Calculations with PBE in VASP seek the biaxial strain in the (100) plane at which the volume per atom of InS (Pnnm) equals 25.979 Å³, within 0.005 Å³. Calculations are available only at 0, +1.2, +2.4 and +3.6 %.

The search starts at 0 %. This gives 26.066 Å³. A result that is too high at an extreme setting leaves settings on one side only. The search therefore continued with +2.4 %. This run gave 25.979 Å³. This is within the tolerance, and the search ended.